To identify, among 11 crystals of three elements, a crystal with a minimum direct gap of 4.71 eV to within 0.10 eV, mBJ calculations in VASP are carried out for one candidate after another. All structures had been relaxed beforehand at the r2SCAN level.

Each candidate's mean atomic mass is known from the outset and appears in the table that follows.

| candidate | structure | mean atomic mass (u) |
|---|---|---|
| BePbS2 | P3m1 | 70.08 |
| Ag2BiO3 | Pnn2 | 78.79 |
| AlInO3 | R32 | 37.96 |
| Li2SiO3 | Cmc2_1 | 14.99 |
| PbZrO3 | P4mm | 69.28 |
| ZnCdTe2 | P3m1 | 108.25 |
| Zr3HfO8 | C222 | 48.35 |
| Y2AlN3 | Immm | 41.14 |
| K2Zn6O7 | P4_2/mnm | 38.83 |
| Ag2SO4 | Fddd | 44.54 |
| Hf3Ge3N8 | Pm | 61.82 |

The choice is guided by earlier results for crystals of three elements, in which the minimum direct gap is mostly smaller where the mean atomic mass is higher.

For Hf3Ge3N8, the first crystal calculated, the minimum direct gap is 2.37 eV. To raise the result, a candidate with a lower mean atomic mass is needed, and AlInO3 (37.96 u) is calculated next, giving 4.69 eV. This crystal therefore meets the requirement, and the search is complete.